**Screening crystals that contain strontium for a chosen formation energy**

A formation energy of -1.611 eV/atom, within 0.080 eV/atom, is sought among 13 crystals that contain strontium, calculating the candidates one by one with r2SCAN+rVV10 in the unnamed plane-wave code. The volume per atom of each candidate, known from earlier calculations, is listed below.

| candidate | structure | volume per atom (Å³) |
|---|---|---|
| SrPb3O4 | Pm | 18.09 |
| SrCu2O2 | I4_1/amd | 14.35 |
| SrIrGe3 | I4mm | 20.02 |
| Sr4MnCuO6 | C2/m | 14.43 |
| Ba2SrTi3O9 | P-3m1 | 12.37 |
| SrPb3O4 | I4mm | 19.16 |
| Sr3Fe2CoO6 | P4/mmm | 13.29 |
| Sr2ZrPbO6 | P4mm | 14.62 |
| Sr2MgMoO6 | I4/m | 12.17 |
| Sr2NbPbO6 | P4/mmm | 14.60 |
| Sr2ZrNbO6 | P4/mmm | 13.62 |
| SrTaO3 | cubic perovskite | 13.00 |
| SrAlGaSe4 | P4/nbm | 26.48 |

Among crystals that contain strontium, a larger volume per atom has mostly come with a higher formation energy in earlier results, which guides the selection.

The first candidate is Sr4MnCuO6, with a formation energy of -2.558 eV/atom. Since the result is too low, SrPb3O4 (I4mm) is taken next, with its larger volume per atom of 19.16 Å³. It gives -1.642 eV/atom. With this value inside the tolerance, the search is complete after two runs.